**Setting the density of Ta2O5 (C2/m) with the biaxial strain in the (010) plane: a worked example**

The target is a density of 5.87 g/cm³ for Ta2O5 (C2/m). A deviation of up to 0.01 g/cm³ is acceptable. We change the biaxial strain in the (010) plane and calculate with HSE06 in VASP 6.6.1. Keep in mind that only a few settings are available. They are -2.25, -1.5, -0.75 and 0 %.

The first run is at 0 %. It gives 5.81 g/cm³. The current value is too low. Here the physics helps, since stretching a crystal usually lowers its density. The next setting is therefore -1.5 %. It gives 5.91 g/cm³. A straight line through the two latest points crosses the target at roughly -0.90 %. So we go to -0.75 %, the nearest setting. This gives 5.86 g/cm³. The result is close enough to the target of 5.87 g/cm³. We can stop the search now.